# Tuning the mean nearest-neighbour distance of FeNi (P4/mmm) by pressure

The aim here is to find the pressure at which FeNi (P4/mmm) has a mean nearest-neighbour distance of 2.4930 Å, to within 0.0040 Å. The runs were done with PBE in Quantum ESPRESSO. Bear in mind that we can only look at 0, 5, 10 and 20 GPa, since those are the settings for which runs can be done here.

The first run, at 0 GPa, gives 2.5172 Å. The value so far is too high. Since pressure usually brings the atoms closer together, the next setting to try is 5 GPa, which gives 2.4938 Å. That is close enough to the target of 2.4930 Å, and the search ends.